## Finding the number of layers that gives SiH (P-3m1) the wanted band gap

At which number of layers does the band gap of SiH (P-3m1) reach 1.94 eV, within 0.01 eV? To answer this, we ran LDA calculations in Quantum ESPRESSO. These calculations start from structures that were relaxed with r2SCAN+D3(BJ) beforehand. Runs exist for 1, 2, 3 and 5 layers and for no other settings.

Starting at 5 layers, we get 1.90 eV.

At the end of the range, the first run gave a value that is too low. That leaves settings on one side only. Next is 2 layers, which gives 1.99 eV.

The runs at 2 layers and 5 layers fall on either side of the target, so we pick 3 layers between them. The result is 1.95 eV.

This lands within the tolerance around the target of 1.94 eV, so no further runs are needed.